The question is which of 10 crystals of three elements reaches a minimum direct gap of 0.88 eV, give or take 0.10 eV. Each candidate gets its own SCAN calculation in GPAW. The atomic positions and cells were relaxed with PBEsol first.

We already have the mean atomic mass for every candidate, listed below.

\begin{tabular}{lrr}
\hline
candidate & structure & mean atomic mass (u) \\
\hline
ZnGeO3 & R-3 & 37.2 \\
Ca2PI & R-3m & 59.5 \\
GaInAs2 & P-4m2 & 83.6 \\
SnC3O8 & C2 & 23.6 \\
Ga3In5Te8 & C2 & 112.8 \\
Be4TeO7 & F-43m & 23.0 \\
Pb2TeSe & P-4m2 & 155.2 \\
TaCoSn & half-Heusler & 119.5 \\
ZnGa2Se4 & I-4 & 74.4 \\
Cd2TeSe & Pmc2\_1 & 107.8 \\
\hline
\end{tabular}

For crystals of three elements, a higher mean atomic mass has mostly gone with a smaller minimum direct gap in earlier results, so that's a useful guide here.

1. We begin with SnC3O8 and get a minimum direct gap of 3.55 eV.
2. Too high. Next is TaCoSn, whose mean atomic mass is higher at 119.5 u, and it gives 1.77 eV.
3. Since the result is above the target, we pick Pb2TeSe with its higher mean atomic mass of 155.2 u. That gives 0.78 eV.

Pb2TeSe works, with 0.78 eV. We needed three runs to find it.